The target is a density of 9.631 g/cm³ for Li2AuBi (F-43m), within 0.050 g/cm³, and the setting to find is the pressure. The runs used PBEsol in GPAW 26.7.0. The setup allows runs at 0, 2.5, 5 and 7.5 GPa and at no other settings.

The first run, at 0 GPa, gives 9.255 g/cm³. The value so far is too low. Since pressure raises the density, the next run was 2.5 GPa, which gave 9.638 g/cm³.

That is close enough to 9.631 g/cm³, so no further runs are needed. By interpolation, the exact target of 9.631 g/cm³ lies at about 2.45 GPa.